Among 11 crystals of four elements, we look for a band gap of 0.86 eV with a tolerance of 0.10 eV. The band gap of each candidate is calculated with r2SCAN+rVV10+SOC in the unnamed plane-wave code, one at a time.

The following table gives the mean nearest-neighbour distance of the candidates, taken from earlier calculations.

```
candidate    structure  mean nearest-neighbour distance (Å)
Zr10CuAuSn6      P-31m                                 2.86
MgBeSi2As4         I-4                                 2.35
NbWMo2S8         P-6m2                                 2.42
MgBeGe2As4         I-4                                 2.36
Mg2GaAgS4        I-42m                                 2.35
Mg2GaAuS4        I-42m                                 2.35
KMg2GaS4         I-42m                                 2.42
ZnPbTeSe           R3m                                 2.68
InGe2BiS5         P3m1                                 2.60
YSc2In2N5         Imm2                                 2.28
PbH9C3Cl        P2_1/m                                 1.28
```

The choice is guided by earlier results for crystals of four elements. In these, the crystals with a larger mean nearest-neighbour distance mostly have a smaller band gap. We start with KMg2GaS4, which gives 3.27 eV. Too high. Following the rule of thumb, we pick Zr10CuAuSn6, with a larger mean nearest-neighbour distance of 2.86 Å. The result is 0.00 eV. Linear estimate: a mean nearest-neighbour distance of about 2.74 Å. Nearest candidate left: ZnPbTeSe, with 2.68 Å. Result: 0.86 eV. No further crystals need to be checked, because this result is within the tolerance. This crystal is the one that was looked for.